I tried to determine the number of layers at which WS2 (P6_3/mmc) reaches a band gap of 2.01 eV, allowing a deviation of 0.04 eV. All runs were done with r2SCAN+rVV10 in VASP. The atomic positions and cell shapes come from a relaxation that I had done before with rev-vdW-DF2. Runs were possible only at 1, 2, 3 and 5 layers, so I had to choose from these values.

I started at 2 layers and got 1.56 eV. With the value too low and only one point so far, I needed a second run to see the trend. At 1 layer I got 2.02 eV. Because this result is within the tolerance of the target, I did not need any further runs.